## Setting the in-plane stress of AlMo3 (Pm-3n) by variation of biaxial strain in the (001) plane

Task: find the biaxial strain in the (001) plane at which AlMo3 (Pm-3n) has an in-plane stress of −6.76 GPa (tolerance 1.00 GPa). Calculations are run with r2SCAN in VASP. Calculations can be carried out at -2.4, -1.2, +1.2 and +2.4 % and at no other settings.

A first run at −2.4 % gives −13.85 GPa.

Because more stretching needs more tensile stress, and the value obtained so far is too low, the search was moved to +1.2 %. This run gave 5.80 GPa.

A straight line through the last two runs reaches the target at about −1.1 %. The nearest available setting, −1.2 %, gives −6.53 GPa.

This falls within the tolerance, so no further settings were tried.